# Search among crystals that contain nitrogen by minimum direct gap

Sought is the one among 12 crystals that contain nitrogen whose minimum direct gap equals 3.4 eV within 0.1 eV. Each candidate is calculated in turn with PBE+D3(BJ) using ABINIT 10.8.3. All calculations use structures relaxed beforehand with PBEsol.

Below, each candidate appears with its known mean atomic mass.

| candidate | structure | mean atomic mass (u) |
|---|---|---|
| AlGa3In2N6 | P3m1 | 45.82 |
| Si2GeN4 | Cc | 26.40 |
| Ga3AlN4 | P3m1 | 36.52 |
| Si5GeN8 | Pm | 23.22 |
| ZnSiN2 | R3m | 30.37 |
| Al2GaN3 | P3m1 | 27.62 |
| Si3N4 | Fd-3m | 20.04 |
| MgSiN2 | R3m | 20.10 |
| Si2PbN4 | Cc | 45.63 |
| Si5PbN8 | Pm | 32.83 |
| MgGeN2 | P3m1 | 31.24 |
| Si3N4 | I-43d | 20.04 |

For crystals that contain nitrogen, earlier results point to a trend: a higher mean atomic mass mostly comes with a smaller minimum direct gap. The choice of candidates follows it. The first candidate is Si2PbN4, with a minimum direct gap of 1.2 eV. With the value below the target, MgGeN2 is tried next for its lower mean atomic mass of 31.24 u. The result is 0.3 eV. Against the rule of thumb, MgGeN2 moved the result away from the target. Clearly the mean atomic mass is not the only factor, and the search goes on. Since the result is too low, the next candidate has a lower mean atomic mass. Si3N4 (Fd-3m), with 20.04 u, gives 3.5 eV. This is the crystal that was looked for, and the search ends here.